The aim is to find which of 13 crystals that contain carbon has a Young's modulus of 186.84 GPa, within 10.00 GPa. The Young's modulus is calculated for one candidate at a time, with PET-OMAD-S in UPET.

The table below lists the formation energy for each candidate. The values come from earlier calculations.

| candidate | formation energy (eV/atom) |
|---|---|
| V4AsPC2 (P-3m1) | -0.72 |
| Si6GeSn4C (C2) | 0.25 |
| TiTaSiC3 (C222_1) | -0.02 |
| Y6GaPbBC (P4mm) | -0.48 |
| TiB12C2 (R-3m) | -0.07 |
| Ge4Sn5PbC2 (C2) | 0.50 |
| TaWSi2C4 (I-4) | 0.28 |
| MgGeC2N4 (C2/m) | -0.21 |
| Ge11C (Cm) | 0.19 |
| Sc3GaC (Pm-3m) | -0.72 |
| Ti5Mo2C3N4 (Imm2) | -1.22 |
| Ti2Al3C4 (P6_3/mmc) | -0.44 |
| Zr2Nb2CN3 (P4mm) | -1.43 |

Earlier results for crystals that contain carbon show that those with a higher formation energy mostly have a lower Young's modulus. This guides the choice of candidates.

TaWSi2C4 is calculated first. The result is 107.68 GPa. Since the result is too low, TiTaSiC3 is chosen next for its lower formation energy of -0.02 eV/atom. It yields 182.59 GPa. The result meets the target of 186.84 GPa within the tolerance. This crystal is the one sought, and the search ends after two runs.